**Share of S replaced by I required for a given lattice parameter a in Cu2ZnSnS4 (I-4)**

The search determines the share of S replaced by I at which the lattice parameter a of Cu2ZnSnS4 (I-4) reaches 5.585 Å to within 0.010 Å, using PET-OMAD-S calculations in UPET. The runs are restricted to 0, 6.25, 12.5 and 25 %.

The first run, at 12.5 %, gives 5.478 Å.

To learn which way raises the value, which is too low, a second run at 25 % follows, with 5.583 Å. This is within the tolerance of the target, and the search ends.